A target minimum direct gap and where to find it among crystals that contain selenium

Among 15 crystals that contain selenium, one is sought whose minimum direct gap is 1.036 eV within 0.200 eV. Calculations with SCAN in GPAW are run on one candidate after another. The mean atomic mass of every candidate is already known and listed below.

```json
[
  {"candidate": "RbNaSe (half-Heusler)", "mean atomic mass (u)": 62},
  {"candidate": "CuBSe2 (I-42d)", "mean atomic mass (u)": 58},
  {"candidate": "Mg3TeSe2 (I-4m2)", "mean atomic mass (u)": 60},
  {"candidate": "MgZnSe2 (R-3m)", "mean atomic mass (u)": 62},
  {"candidate": "KNaSe (half-Heusler)", "mean atomic mass (u)": 47},
  {"candidate": "Ca2Zn2SeS3 (P3m1)", "mean atomic mass (u)": 48},
  {"candidate": "Li2Se (antifluorite)", "mean atomic mass (u)": 31},
  {"candidate": "BeSe (wurtzite)", "mean atomic mass (u)": 44},
  {"candidate": "MgSn2SeS2 (I4/mmm)", "mean atomic mass (u)": 67},
  {"candidate": "Cd3TeSe2 (I-4m2)", "mean atomic mass (u)": 104},
  {"candidate": "K3SeF (Pm-3m)", "mean atomic mass (u)": 43},
  {"candidate": "MgSe (rock salt)", "mean atomic mass (u)": 52},
  {"candidate": "Cd2TeSe (P3m1)", "mean atomic mass (u)": 108},
  {"candidate": "BeSe (rock salt)", "mean atomic mass (u)": 44},
  {"candidate": "BeSe (zinc blende)", "mean atomic mass (u)": 44}
]
```

The choice is guided by earlier results for crystals that contain selenium. There, crystals with a higher mean atomic mass mostly had a smaller minimum direct gap.

The first candidate is CuBSe2. Its minimum direct gap comes out at 1.705 eV.

That is too high, so next is a crystal with a higher mean atomic mass. This is MgSn2SeS2, at 67 u, and it gives 0.897 eV.

This is the crystal we were looking for, so the search stops here.